The following question is considered: which of 14 films with (010) faces has an ionisation energy of 7.93 eV, within 0.10 eV? The ionisation energy is obtained with LDA in VASP, one candidate after another. Prior to these calculations, the structures had been relaxed with PBEsol.

From earlier calculations, the band gap is known for each of the candidates. The table below gives these values.

```json
[
  {"candidate": "Ge2SiN4(010)", "crystal structure": "P2_1/m", "film": "6.0 Å", "band gap (eV)": 1.446},
  {"candidate": "HfSnO4(010)", "crystal structure": "Cmmm", "film": "6.8 Å", "band gap (eV)": 2.587},
  {"candidate": "AlIn4As2P3(010)", "crystal structure": "Cm", "film": "8.3 Å", "band gap (eV)": 1.173},
  {"candidate": "Ge5Te2Se2S(010)", "crystal structure": "Cm", "film": "8.0 Å", "band gap (eV)": 0.478},
  {"candidate": "Ti2GeSnO8(010)", "crystal structure": "Immm", "film": "9.8 Å", "band gap (eV)": 0.950},
  {"candidate": "Li2TaNbO6(010)", "crystal structure": "Amm2", "film": "13.1 Å", "band gap (eV)": 3.329},
  {"candidate": "Cu2GeS3(010)", "crystal structure": "Cc", "film": "16.7 Å", "band gap (eV)": 0.405},
  {"candidate": "ScAlCu2O4(010)", "crystal structure": "C2/m", "film": "7.6 Å", "band gap (eV)": 1.984},
  {"candidate": "SnSiO4(010)", "crystal structure": "Cmmm", "film": "12.9 Å", "band gap (eV)": 1.498},
  {"candidate": "Pb5SeS4(010)", "crystal structure": "Immm", "film": "11.9 Å", "band gap (eV)": 0.973},
  {"candidate": "Sr2Ca2H7Cl(010)", "crystal structure": "–", "film": "14 Å, Cl at the surface", "band gap (eV)": 2.836},
  {"candidate": "AgAuSe2(010)", "crystal structure": "–", "film": "8 Å, Ag at the surface", "band gap (eV)": 0.178},
  {"candidate": "K2PdO2(010)", "crystal structure": "Immm", "film": "10.5 Å", "band gap (eV)": 0.146},
  {"candidate": "Si2N2O(010)", "crystal structure": "Cmc2_1", "film": "5.5 Å", "band gap (eV)": 2.573}
]
```

For films with (010) faces, a larger band gap has mostly been found to go with a higher ionisation energy in earlier results, and the choice of the next candidate is guided accordingly.

The calculation is first performed for AlIn4As2P3(010), yielding an ionisation energy of 5.40 eV. The value is too low. The next candidate is therefore Sr2Ca2H7Cl(010), whose band gap is larger, at 2.836 eV, and for which 5.61 eV is obtained. A crystal with a larger band gap is needed because the last value is too low. The choice falls on Li2TaNbO6(010) (band gap 3.329 eV), which gives 8.00 eV. This crystal meets the target of 7.93 eV within the tolerance and is thus the one that was sought. The search required three runs.